This search looks for a volume per atom of 11.90 Å³, within 0.08 Å³, among 11 crystals that contain iron. Each candidate is calculated in turn, using EAM in LAMMPS.

The mean atomic mass is already known for each candidate:

```
candidate  structure  mean atomic mass (u)
FeMo       CsCl type                  75.9
Fe4Ni3Pt      P4/mmm                  74.3
Fe5Co2Pd3     P4/mmm                  71.6
Fe4Pd3          R-3m                  77.5
Fe2Ni3        I4/mmm                  57.6
Fe4Co5Ni        Cmmm                  57.7
Fe7Pd          Im-3m                  62.2
FeCu            R-3m                  59.7
Fe3Co2Ni        Cmmm                  57.3
FeCo2Pt         P2/m                  92.2
FeCo4Pt3      I4/mmm                 109.6
```

Earlier results for crystals that contain iron show that those with a higher mean atomic mass mostly have a larger volume per atom. This guides the choice. The first candidate is Fe3Co2Ni. Its volume per atom comes out as 11.42 Å³. This falls short. The next candidate, Fe5Co2Pd3, has a higher mean atomic mass of 71.6 u. Its result is 12.58 Å³. The last two results give a linear estimate: a mean atomic mass of about 63.2 u. Of the candidates left, Fe7Pd is closest, at 62.2 u. It gives 12.03 Å³. By a straight line through the last two points, the target lies at a mean atomic mass near 60.0 u. We pick FeCu, with 59.7 u. It gives 11.85 Å³. This crystal meets the target of 11.90 Å³. The search ends here.